Which of the crystals of space group P6/mmm that contain boron had the wanted mean nearest-neighbour distance

Among 12 crystals of space group P6/mmm that contain boron, one was sought with a mean nearest-neighbour distance of 2.00 Å, within 0.02 Å. The PBEsol calculations, run in GPAW 26.7.0, took one candidate at a time.

The known mean atomic mass of the candidates is shown in the following table.

| candidate | mean atomic mass (u) |
|---|---|
| YCo3B2 | 47.89 |
| Mg2CrB6 | 18.39 |
| LuCo3B2 | 62.23 |
| Mg2WB6 | 33.03 |
| YPt4B | 146.67 |
| NaPt3B | 123.81 |
| AlB2 | 16.20 |
| YB2 | 36.84 |
| CeIr3B2 | 123.07 |
| ScB2 | 22.19 |
| Mg2MoB6 | 23.27 |
| LaPt3B | 146.99 |

This rule held for crystals of space group P6/mmm that contain boron in earlier results: those with a higher mean atomic mass mostly had a larger mean nearest-neighbour distance. It shaped the order of the search.

1. The first candidate was YB2, with a mean nearest-neighbour distance of 2.15 Å.
2. That was too high, so the next candidate had a lower mean atomic mass: AlB2, with 16.20 u. It gave 1.95 Å.
3. A straight line through the last two results put the target at a mean atomic mass of about 21.36 u. Of the remaining candidates, ScB2 came nearest, with 22.19 u, and it gave 2.04 Å.
4. Since the value was above the target, Mg2CrB6 was tried next, with a lower mean atomic mass of 18.39 u. The result was 1.95 Å.

Here the trail went cold. The wanted crystal, going by the results and the rule that had shaped the search, needed a mean atomic mass between 18.39 u and 22.19 u. Every candidate still waiting to be tried fell outside those bounds. Of all the crystals computed, ScB2's value of 2.04 Å had been the closest.